This brief looks among 13 crystals of space group C2 that contain arsenic for one with a volume per atom of 14.608 Å³, with a tolerance of 0.600 Å³. Runs use MACE-MPA-0 in MACE, one candidate at a time. Below, I list the known mean atomic mass of every candidate.

```json
[
  {"candidate": "Al8Ga2Sb5AsP4", "mean atomic mass (u)": 58},
  {"candidate": "Ga5As3N2", "mean atomic mass (u)": 60},
  {"candidate": "Mg2SiSnAs4", "mean atomic mass (u)": 62},
  {"candidate": "Ga2In4Sb3As3", "mean atomic mass (u)": 99},
  {"candidate": "Al5Sb2As3", "mean atomic mass (u)": 60},
  {"candidate": "MgCdSi2As2P2", "mean atomic mass (u)": 51},
  {"candidate": "VZnAs", "mean atomic mass (u)": 64},
  {"candidate": "Zn2Ge2AsP3", "mean atomic mass (u)": 55},
  {"candidate": "Al3As2PO12", "mean atomic mass (u)": 25},
  {"candidate": "Mg2Ge2AsP3", "mean atomic mass (u)": 45},
  {"candidate": "MgZnAs2O7", "mean atomic mass (u)": 32},
  {"candidate": "GaB6As", "mean atomic mass (u)": 26},
  {"candidate": "AuSnAs", "mean atomic mass (u)": 130}
]
```

I rely on a trend from earlier results for crystals of space group C2 that contain arsenic: those whose mean atomic mass is higher mostly have a volume per atom that is larger.

1. The search begins with Mg2SiSnAs4, with a volume per atom of 26.114 Å³.
2. That is too high, so I turn to a crystal with a lower mean atomic mass: Al3As2PO12, at 25 u. It gives 14.528 Å³.

That puts it within the tolerance of the target, so this is the crystal sought, found after two runs.